Calculations with PBE+D3(BJ) in VASP determine at which share of Se replaced by Te the lattice parameter c of HfSeS (P-3m1) reaches 11.867 Å, to within 0.030 Å. No setting other than 0, 33.3, 66.7, 83.3 and 100 % can be run.

A first calculation at 33.3 % returns 12.176 Å.
The value lies above the target. With one point the direction is unknown, so a second run follows at 66.7 %, giving 12.386 Å.
The direction was wrong. At 0 %, on the other side, the value is 11.850 Å.
This is within the tolerance, so the search ends.
Exactly 11.867 Å would follow at about 1.7 %, by interpolation between the runs.